Among 13 crystals of space group Imma, I searched for one with a density of states near the Fermi level of 0.962 states/eV per atom, within 0.030 states/eV per atom. The calculations used r2SCAN in the unnamed plane-wave code, one candidate per run. The geometries come from an earlier relaxation with PBEsol. That is not the method behind the values here. Each candidate's mean atomic mass is already available. I list them below.

\begin{tabular}{lr}
\hline
candidate & mean atomic mass (u) \\
\hline
NbCoCu & 71.80 \\
SrRuO3 & 47.34 \\
SrRuS3 & 56.97 \\
SrRuSe3 & 85.12 \\
MnCoIr & 102.03 \\
SrAg2 & 101.12 \\
Si2C & 22.73 \\
ScMnCo & 52.94 \\
TaCoIr & 144.03 \\
LuCoRh & 112.27 \\
TiCoIr & 99.67 \\
HfMnCo & 97.45 \\
CoIrMo & 115.70 \\
\hline
\end{tabular}

The choice was guided by earlier results for crystals of space group Imma. In those, a higher mean atomic mass mostly came with a higher density of states near the Fermi level.

I started with SrAg2, which gives 0.338 states/eV per atom.

That is too low. So the next candidate has a higher mean atomic mass: TaCoIr, at 144.03 u. It gives 0.996 states/eV per atom.

That is too high. So the next candidate has a lower mean atomic mass: CoIrMo, at 115.70 u. It gives 0.991 states/eV per atom.

That settles it, after three runs in total.